### A target ionisation energy in films with (110) faces

The goal: among 11 films with (110) faces, find an ionisation energy of 4.71 eV. Within 0.10 eV is fine. The ionisation energy comes from LDA, run in VASP 6.6.1, candidate by candidate. First, the mean nearest-neighbour distance of each candidate. These come from earlier calculations.

| candidate | crystal structure | film | mean nearest-neighbour distance (Å) |
|---|---|---|---|
| BaPbTe2(110) | – | 10 Å, Pb at the surface | 3.1803 |
| Si2N2O(110) | Cmc2_1 | 9.3 Å | 1.6473 |
| Ta2O5(110) | Cmmm | 3.7 Å | 1.8814 |
| SiO2(110) | rutile | 11.8 Å | 1.7239 |
| BP(110) | zinc blende | 6.4 Å | 1.8972 |
| In5Sb3As2(110) | – | 11 Å, As at the surface | 2.7051 |
| RbBr(110) | CsCl type | 11.2 Å | 3.4095 |
| BaS(110) | rock salt | 4.4 Å | 2.9136 |
| InSb(110) | – | 11 Å, Sb at the surface | 2.7868 |
| AlAs(110) | zinc blende | 12.2 Å | 2.4280 |
| HfO2(110) | rutile | 13.5 Å | 1.9922 |

Here is a useful trend. Among films with (110) faces, when the mean nearest-neighbour distance is larger, the ionisation energy is mostly lower. Earlier results show this. We follow it.

First candidate: Ta2O5(110). Result: 7.05 eV.

That's above the target. We go for a larger mean nearest-neighbour distance: BaS(110), with 2.9136 Å. Result: 4.21 eV.

Put a straight line through the last two results. It puts the target at a mean nearest-neighbour distance of about 2.7319 Å. Of those left, In5Sb3As2(110) comes closest, at 2.7051 Å. It gives 4.82 eV.

The straight line through the last two results hits the target near 2.7427 Å in mean nearest-neighbour distance. Of the crystals left, InSb(110) is nearest, with 2.7868 Å. It comes out at 4.70 eV.

So this is the crystal we were looking for.